This section seeks, among 12 crystals that contain aluminium, a crystal whose band gap equals 4.2 eV to within 0.2 eV, with each candidate calculated in turn using PBE+D3(BJ) as implemented in SIESTA 5.4.2.

The formation energy of each candidate, known from earlier calculations, is listed in the following table.

```
candidate             formation energy (eV/atom)
AlGa3In2As6 (P3m1)                         -0.28
Zn2Al3GaO8 (R-3m)                          -2.49
Al3In3Se4S2 (Cm)                           -0.65
AlIn7P8 (P-42m)                            -0.24
AlAgS2 (I-42d)                             -0.82
Mg2Al3GaO8 (R-3m)                          -2.85
AlGaIn2Sb2As2 (Pmm2)                       -0.14
AlGaIn2S6 (P-6m2)                          -0.79
AlGa3In4Se4S4 (Pm)                         -0.62
Al3Ga2InSe4S2 (Cm)                         -0.69
AlIn7As8 (P-42m)                           -0.23
LiAlF4 (R-3m)                              -3.35
```

Previous results for crystals that contain aluminium suggest an opposing trend: where the formation energy is higher, the band gap is mostly smaller, and the search draws on this.

1. The search opens with AlGa3In2As6, for which the band gap comes to 0.0 eV.
2. This falls short of the target, and the search therefore turns to a crystal with a lower formation energy, namely Zn2Al3GaO8 (-2.49 eV/atom). Its result is 3.6 eV.
3. Drawing a straight line through the two most recent results places the target near a formation energy of -2.86 eV/atom, so Mg2Al3GaO8, the closest of those left at -2.85 eV/atom, is calculated next and yields 4.3 eV.

This is accordingly the crystal that the search set out to find.